Screening of crystals of space group Cm for a target band gap

A band gap of 1.35 eV, within 0.07 eV, is the target for a search among 14 crystals of space group Cm. Each candidate is calculated in turn with LDA in CP2K. Structural relaxation had been carried out separately, with PBEsol, prior to these calculations. For every candidate, the mean atomic mass is available in advance, as listed here.

```
candidate    mean atomic mass (u)
YScAl3N5                     28.5
Sc2Al2GaSb5                  82.2
AlGa3In2N6                   45.8
Al3Ga2BN6                    26.3
CdH2O2                       29.3
AlGa2AsP2                    50.5
ScGa3In2N6                   47.3
Si2Ge                        42.9
GaInSbP                      84.3
ScGa2In3N6                   51.1
La2Ga11In                    82.8
Ga5SbAs2P2                   68.2
MgZn6CdO8                    41.1
LaAs3O8                      41.0
```

A trend is known from earlier results for crystals of space group Cm: a higher mean atomic mass mostly goes with a smaller band gap. It is applied here to guide the choice.

1. The band gap of La2Ga11In, taken first, comes out as 0.00 eV.
2. With the result too low, AlGa2AsP2 is calculated next, as its mean atomic mass of 50.5 u is lower. The value obtained is 1.41 eV.

The crystal sought is thereby found, and no further candidates are examined.